One candidate at a time, PET-OMat-S calculations in UPET 0.3.1 give the volume per atom of 10 crystals that contain nickel, until one reaches 23.1 Å³ within 0.2 Å³. Already known for every candidate is the mean atomic mass, listed here:

```
candidate	mean atomic mass (u)
ZnNi3N (Pm-3m)	51
Hf4NiP (P4/mcc)	134
NiPtSi3 (P3m1)	68
NiPtIr2 (P3m1)	160
NiAgAu2 (F-43m)	140
NiPtRh2Pb8 (P422)	176
Ni2CuAg (Amm2)	72
TiCoNi2Si4 (Pm)	42
HfNiGe2 (Pmn2_1)	96
Ni2CuSn (P4/mmm)	75
```

In crystals that contain nickel, the volume per atom is mostly larger when the mean atomic mass is higher, as earlier results show. The search uses this trend to pick candidates.

The search starts with TiCoNi2Si4, which gives 12.9 Å³.

The result is too low, so the next candidate has a higher mean atomic mass: NiPtRh2Pb8, with 176 u. It gives 23.2 Å³.

With this value inside the tolerance, the crystal is the one sought, and the workflow finishes after two runs.